Calculations with PBEsol in VASP 6.6.1, one candidate at a time, are used to find which of 11 crystals that contain chromium has a density of states near the Fermi level of 0.433 states/eV per atom, within 0.030 states/eV per atom. Earlier calculations give the mean nearest-neighbour distance of each candidate, listed in the table below.

| candidate | structure | mean nearest-neighbour distance (Å) |
|---|---|---|
| Sr2CrFeSe6 | Fm-3m | 2.6197 |
| CrMoBiSb3 | Pm | 2.7123 |
| BaSrCrO3 | Imm2 | 2.1732 |
| Ca2TiCrO6 | P4/mmm | 2.0371 |
| Cr3GaP | Pm-3m | 2.2877 |
| MnCrGeP | P3m1 | 2.3065 |
| Ti4CrN5 | Immm | 2.0747 |
| Mn3Cr3Pt2 | P-6m2 | 2.4267 |
| TiCrAgS4 | P2/m | 2.4120 |
| Sr2CrAgO4 | P4/mmm | 2.1881 |
| CrNi3 | R-3m | 2.4543 |

Among crystals that contain chromium, a larger mean nearest-neighbour distance mostly goes with a higher density of states near the Fermi level, according to earlier results. This helps us choose the next candidate.

Starting with Cr3GaP, we find a density of states near the Fermi level of 0.875 states/eV per atom. We are above the target, so we move to Ti4CrN5, with a smaller mean nearest-neighbour distance of 2.0747 Å. Its result is 0.420 states/eV per atom. Since this crystal meets the target, the search is finished after two runs.